We seek the biaxial strain in the (001) plane that brings the mean nearest-neighbour distance of ZrHfO4 (Pmmn) to 2.0461 Å, within 0.0020 Å, using LDA calculations in VASP. Only the settings -1.6, -0.8, 0, +0.8 and +1.6 % are available for calculation.

First run, at 0 %: 2.0631 Å.

It is known that stretching a crystal usually moves its atoms apart. With the value too high, the search moves to -1.6 %, which gives 2.0473 Å. This is within the tolerance, and the search ends.